Using VASP with LDA, a series of runs is made to locate the pressure at which the mean nearest-neighbour distance of Sn4TeSeS2 (Pm) matches 2.6642 Å to within 0.0010 Å. It should be borne in mind that the workflow permits runs at 0, 1.5, 3 and 6 GPa alone.

Starting at 0 GPa yields 2.6779 Å.

The value so far is too high. Since pressure usually brings the atoms closer together, the next setting lies on the side this indicates, and 3 GPa gives 2.6646 Å.

The target is reached to within tolerance, and the search ends.